Which of 14 crystals that contain gallium has a transverse speed of sound of 1.70 km/s, within 0.06 km/s? To find out, we run PET-OMat-S calculations in UPET, one candidate per run.

Each candidate comes with a known mean atomic mass:

```
candidate       structure  mean atomic mass (u)
SrAlGa3             I-4m2                 64.75
HfTi5Ga4             P4/m                 69.67
Ga2In3Sb4As          Imm2                104.59
BaGa4Cu3           P4/mmm                 75.86
GaIn3SbAs3            R3m                 95.09
Zn3GaNi3Pb           Amm2                 81.14
RbGa6Au4            P-6m2                117.43
GaCuHg2Se4            I-4                106.29
Al2GaCd3As3Se3         Cm                 76.88
Cr4GaInC2           P-6m2                 52.07
Ga2InP3              Imm2                 57.86
Ga3Sb2P              Imm2                 80.61
Ga8AuSb              C222                 87.65
AlGa3Sb2As2            P1                 78.69
```

Because earlier results for crystals that contain gallium show a higher mean atomic mass mostly paired with a lower transverse speed of sound, the mean atomic mass guides which candidate to try. We start with HfTi5Ga4, whose transverse speed of sound comes out as 3.08 km/s. The result exceeds the target, and the search turns to a higher mean atomic mass. The choice is GaCuHg2Se4, at 106.29 u, which yields 1.70 km/s. So this is the crystal we were looking for.